The lattice parameter a of GeSb2Te3S (Cm) depends on the share of Ge replaced by Sn. The setting at which it reaches 7.4349 Å, within 0.0060 Å, is located here by calculations with rVV10 in the unnamed code. It should be understood that results can be obtained solely at 0, 33.3, 66.7 and 100 %.

At 33.3 %, the starting point, the result is 7.3927 Å. Being too low, this value calls for a second run, since the direction of change cannot be inferred from one result. At 0 % the value is 7.3530 Å. A linear estimate from the last two results places the target near 69 %. The run is therefore made at 66.7 %, the closest setting available, and yields 7.4316 Å. It agrees with the target of 7.4349 Å within the tolerance, which concludes the search.